We have 11 crystals that contain hafnium. We want one whose mean nearest-neighbour distance is 2.50 Å, give or take 0.04 Å. Candidates are calculated one by one with PBEsol in VASP. For each candidate we already have the mean atomic mass:

| candidate | structure | mean atomic mass (u) |
|---|---|---|
| Hf3Sn3N8 | R3 | 71.7 |
| HfMoSe4 | Cmmm | 98.4 |
| Hf3CN2 | P-3m1 | 95.9 |
| HfTa2WO8 | P-1 | 71.0 |
| HfMoSi | P3m1 | 100.8 |
| Zr2HfVO8 | I-42m | 45.0 |
| Hf2MnCo | Heusler | 117.7 |
| HfFeSi | Pnma | 87.5 |
| Zr2Hf2AsC3 | R-3m | 81.3 |
| HfTa2 | cubic Laves | 180.1 |
| HfGa | WC type | 124.1 |

Earlier results for crystals that contain hafnium show a pattern. Those with a higher mean atomic mass mostly have a larger mean nearest-neighbour distance. This guides our choice.

HfTa2 comes first. Its mean nearest-neighbour distance is 2.90 Å. The result is above the target. We move to Hf2MnCo, with a lower mean atomic mass of 117.7 u. Its result is 2.69 Å. Drawing a straight line through the last two results suggests a mean atomic mass of about 61.2 u. Next is HfTa2WO8, which comes nearest with 71.0 u. It returns 2.02 Å. A straight line through the last two results puts the target at a mean atomic mass of about 104.5 u. Of the candidates left, HfMoSi comes nearest, at 100.8 u, and it gave 2.53 Å. This is the crystal we were looking for.